PBEsol calculations in VASP 6.6.1 are used to find at which biaxial strain in the (0001) plane the volume per atom of Ti2NbN3 (P-3m1) equals 9.88 Å³, within 0.01 Å³. The accessible settings are limited to 0, +0.8, +1.6 and +2.4 %, and no intermediate values can be run.

The search starts at +2.4 %, which gives 9.98 Å³. It is known that stretching a crystal usually gives it more volume. With the current value too high, the search moves to +1.6 %, and the run returns 9.89 Å³. That result lies within the tolerance, so the search stops here after two runs.